This search looked for a crystal among 9 crystals that contain scandium with a mean nearest-neighbour distance of 2.48 Å, within 0.04 Å. The mean nearest-neighbour distance was computed one candidate at a time, with AM05 in SIESTA.

Before the search began, the mean atomic mass of each candidate was known. It is given below.

| candidate | structure | mean atomic mass (u) |
|---|---|---|
| La2ScAlO6 | P-6m2 | 44.6 |
| Li2ScRhO4 | P-3m1 | 28.2 |
| Sc4Cu3Au | Im-3m | 70.9 |
| ScTlSe2 | R-3m | 101.8 |
| ScAlN2 | R-3m | 25.0 |
| La5ScO9 | P3m1 | 58.9 |
| LaScN2 | P4/mmm | 53.0 |
| Sc2Si2O7 | C2/m | 23.5 |
| ScNiSb | half-Heusler | 75.1 |

Since earlier results for crystals that contain scandium mostly paired a higher mean atomic mass with a larger mean nearest-neighbour distance, this was used to decide which candidate to try.

For the first candidate, ScNiSb, the mean nearest-neighbour distance was 2.61 Å. This was too high, so a crystal with a lower mean atomic mass was chosen next: Sc4Cu3Au, whose mean atomic mass was 70.9 u. It gave 2.81 Å. Against the rule of thumb, Sc4Cu3Au took the result further from the target. The mean atomic mass was clearly not the only thing that counted, and the search went on. Since the result was above the target, I moved to a lower mean atomic mass and took LaScN2 (53.0 u). This gave 2.47 Å. The result was within the tolerance, so this crystal was the one looked for.